Setting biaxial strain in the (001) plane so that SiO2 (C222_1) has the wanted volume per atom

PBEsol calculations in VASP are used to find the biaxial strain in the (001) plane at which SiO2 (C222_1) has a volume per atom of 15.177 Å³, to within 0.040 Å³. Only the settings -0.75, 0, +0.75 and +1.5 % are open for runs.

Starting at 0 %, the result is 15.379 Å³. The last result is too high, and stretching a crystal usually gives it more volume. The next run therefore uses -0.75 % and gives 15.154 Å³. This meets the target within the tolerance, and no further runs are needed.